The search covers 12 crystals that contain mercury, looking for a maximum zone-centre phonon frequency without LO shift of 162.8 cm⁻¹ within 5.0 cm⁻¹, and each candidate is calculated individually with PBEsol in VASP. Earlier calculations already give the mean nearest-neighbour distance for every candidate, as listed here:

```
candidate   structure  mean nearest-neighbour distance (Å)
ZnHg2Te3        I-4m2                                 2.73
Zn2HgSe2S        Imm2                                 2.43
CaZnHgS3         P3m1                                 2.46
ZnCdHgS3         Imm2                                 2.43
Zn3HgSe4        P-4m2                                 2.47
Sr2Hg          I4/mmm                                 3.37
Hg2SeS         P6_3mc                                 2.58
Hg5TeSe2S2       Imm2                                 2.63
Rb2HgSnTe4      I-42m                                 3.02
HgO          wurtzite                                 2.23
KGaHg2          F-43m                                 3.18
MgHg2Te3        I-4m2                                 2.80
```

Earlier results for crystals that contain mercury show that those with a larger mean nearest-neighbour distance mostly have a lower maximum zone-centre phonon frequency without LO shift, which helps guide the choice of the next candidate. The search begins with Hg2SeS, for which the maximum zone-centre phonon frequency without LO shift is 255.0 cm⁻¹. The result is too high, so a crystal whose mean nearest-neighbour distance is larger comes next. That is KGaHg2 (3.18 Å), which gives 161.1 cm⁻¹. This is the one we were after, which ends the search after two runs.